At which pressure does the Grüneisen parameter of BP (wurtzite) reach 0.531, within 0.007? We answer this with PBEsol calculations in Quantum ESPRESSO 7.5. You can only run the calculation at the following settings: 0, 4, 8 and 16 GPa.

The calculation at 0 GPa comes out at 0.674.
Our first run sat at the end of the range of settings, and its value came out too high. Only settings on one side remain, so we try 8 GPa next, which gives 0.601.
The linear estimate from the last two runs is about 15.7 GPa. Of the available settings, 16 GPa is nearest. It gives 0.533.
The result is within the tolerance, and the search is finished after three runs.